The goal is to find, among 8 crystals of space group Cm, one with an effective electron mass of 0.31 mₑ to within 0.04 mₑ. We compute the effective electron mass candidate by candidate, using r2SCAN+rVV10 in VASP. For the structures, we used ones already relaxed with PBE, a separate method from the one used here. Here is the minimum direct gap for every candidate, taken from earlier calculations:

```
candidate  minimum direct gap (eV)
AlBN2                        3.283
AlGaInN3                     1.526
ScInSe3                      0.912
Cd2TeS                       0.807
CsLiH4SO5                    5.312
MgZnO2                       2.184
Al2GaInO6                    2.566
ScAlO3                       4.901
```

Here is what guides the choice: among crystals of space group Cm, a larger minimum direct gap mostly goes with a larger effective electron mass, going by earlier results. Starting with Cd2TeS, we get an effective electron mass of 0.11 mₑ. Below the target. Next is AlGaInN3, whose minimum direct gap is larger at 1.526 eV, giving 0.17 mₑ. Taking a straight line through the last two results, the target lands at a minimum direct gap near 3.204 eV, so we try AlBN2, at 3.283 eV, and get 0.76 mₑ. If the change between the last two results were linear, the target would sit at a minimum direct gap of about 1.943 eV. Among those left, MgZnO2 is closest at 2.184 eV. It gives 0.29 mₑ. This is the crystal that meets 0.31 mₑ, and we stop.